Goal: find the share of Ta replaced by V that brings the formation energy of Ta3NbO10 (Amm2) to -2.762 eV/atom within 0.020 eV/atom, using PBE calculations in Quantum ESPRESSO 7.5. Runs are available only at 0, 33.3, 66.7 and 100 %.

My first setting was 100 %, which gives -2.335 eV/atom.

The first run was at the end of the setting range, and its value was too high. With only one direction left, I moved to 33.3 %, which gave -2.595 eV/atom.

Closer, but still short of the target. Going further, to 0 %, gives -2.753 eV/atom.

The result is within tolerance of the target, so no further runs are needed. Total: three runs.